The pressure at which Y (hcp) attains a mean nearest-neighbour distance of 3.55 Å, within 0.01 Å, is sought through calculations with SCAN in GPAW. The runs are restricted to 0, 1, 2 and 4 GPa.

Initially, at 4 GPa, the value is 3.45 Å. The result is too low, and because pressure usually brings the atoms closer together, the correction points toward 2 GPa. The run there gives 3.50 Å.

A linear estimate places the target at about 0.0 GPa. The run at the nearest setting, 0 GPa, yields 3.55 Å. This is within the tolerance of the target, and the search ends.